# Pressure as a means of setting the density of AlBAs2 (R3m)

The question addressed here is what pressure gives AlBAs2 (R3m) a density of 4.95 g/cm³, allowing a deviation of 0.04 g/cm³. It is answered by calculations with PET-OMat-S in UPET. Only the following settings can be computed: 0, 5, 10, 15 and 20 GPa.

Starting at 5 GPa, the calculation returns 4.39 g/cm³.

The result up to this point is too low. Given that pressure raises the density, the setting 10 GPa is taken next, and it gives 4.60 g/cm³.

The last two runs, joined by a straight line, point to approximately 18.3 GPa. At 20 GPa, the closest available setting, the value is 4.97 g/cm³.

The tolerance is satisfied with this run, which concludes the search after three runs.

All of the runs discussed so far are collected in the table below, in chronological order.

<table>
<tr><th>pressure (GPa)</th><th>density (g/cm³)</th></tr>
<tr><td>5</td><td>4.39</td></tr>
<tr><td>10</td><td>4.60</td></tr>
<tr><td>20</td><td>4.97</td></tr>
</table>